**Strain along [0001] under uniaxial stress as a means of setting the volume per atom of SiC (wurtzite)**

We determine the strain along [0001] under uniaxial stress at which the volume per atom of SiC (wurtzite) reaches 10.158 Å³ to within 0.005 Å³, using Vashishta calculations performed with LAMMPS. The available runs are restricted to settings of -1, -0.5, 0, +0.5 and +1 %.

The first run, at 0 %, gives 10.172 Å³.

The current value is too high. As stretching a crystal usually gives it more volume, the appropriate next setting is −0.5 %, for which the calculation returned 10.148 Å³.

No available setting meets the target of 10.158 Å³ within the tolerance. The adjacent settings −0.5 % and 0 % bracket it, and the nearer result is that of −0.5 %, namely 10.148 Å³. A straight line between the two results would reach the target near −0.29 %.